Selection of a crystal by minimum direct gap from crystals that contain germanium

We screen 10 crystals that contain germanium for a minimum direct gap of 3.4 eV, within 0.1 eV, calculating one candidate after another with r2SCAN in VASP. All structures had been relaxed with PBE before these calculations. The candidates, with their known mean atomic mass:

<table>
<tr><th>candidate</th><th>structure</th><th>mean atomic mass (u)</th></tr>
<tr><td>SiGeSnO6</td><td>P2</td><td>35</td></tr>
<tr><td>GeSn3O8</td><td>P2/m</td><td>46</td></tr>
<tr><td>ZrTiGe2O6</td><td>P4mm</td><td>38</td></tr>
<tr><td>GeTeO4</td><td>Cmmm</td><td>44</td></tr>
<tr><td>Hf3GeO8</td><td>P-4m2</td><td>61</td></tr>
<tr><td>SiGe</td><td>P6_3mc</td><td>50</td></tr>
<tr><td>SiGe2Sn3C6</td><td>Cm</td><td>50</td></tr>
<tr><td>HfGe2SnO8</td><td>I-4m2</td><td>48</td></tr>
<tr><td>Si2Ge</td><td>Imm2</td><td>43</td></tr>
<tr><td>ScNbGe2O6</td><td>Amm2</td><td>38</td></tr>
</table>

The choice is guided by earlier results for crystals that contain germanium: where the mean atomic mass is higher, the minimum direct gap is mostly smaller.

First, Si2Ge is calculated: 1.3 eV. The value is below the target. A candidate with a lower mean atomic mass, ZrTiGe2O6 at 38 u, gives 3.2 eV. This is too low, so a crystal with a lower mean atomic mass is next: SiGeSnO6, at 35 u. It gives 3.4 eV. The result is within tolerance, and the search ends with this crystal after three runs.